Task: tune the share of Rb replaced by K until RbTaO3 (C2/m) has a formation energy of -2.6945 eV/atom, within 0.0008 eV/atom. All runs are PBEsol in VASP. The available settings are limited to 0, 25, 50, 75 and 100 %, and the answer must be sought among these.

Starting point 100 %, result -2.7108 eV/atom. First run was at the edge of the available settings, and the value fell short. That leaves only settings on one side to try. Running 50 % next: -2.7048 eV/atom.

The last step went the right way but not far enough, so we went on to 25 %. It gives -2.6989 eV/atom. From a straight line through the two latest results, the target should be near 6 %. At 0 %, the closest option, the result is -2.6946 eV/atom. Close enough to -2.6945 eV/atom, so we're done.